## Screening crystals that contain arsenic by electronic permittivity

The question: which of 9 crystals that contain arsenic has an electronic permittivity of 4.4, within 0.2? The electronic permittivity is calculated with PBE in VASP, for one candidate at a time. Earlier calculations give the minimum direct gap of each candidate. They are listed below.

```
candidate          minimum direct gap (eV)
CaNbAsO6 (P312)                       2.48
Al3GaAs2P2 (Pmm2)                     1.48
Al2Ga3AsP4 (Imm2)                     1.41
PbSbAsO6 (P312)                       2.39
YAsO4 (I4_1/amd)                      3.68
SrNbAsO6 (P312)                       2.33
Al4AsP3 (P-4m2)                       1.52
LiAsO2 (R-3m)                         1.60
BaNbAsO6 (P312)                       2.03
```

Earlier results for crystals that contain arsenic show a pattern. Those with a larger minimum direct gap mostly have a lower electronic permittivity. This guides our choice.

Al2Ga3AsP4 comes first. Its electronic permittivity is 10.0. A larger minimum direct gap should bring the value down. So we try CaNbAsO6, at 2.48 eV. The result is 4.3. That is the crystal we wanted. It took two runs.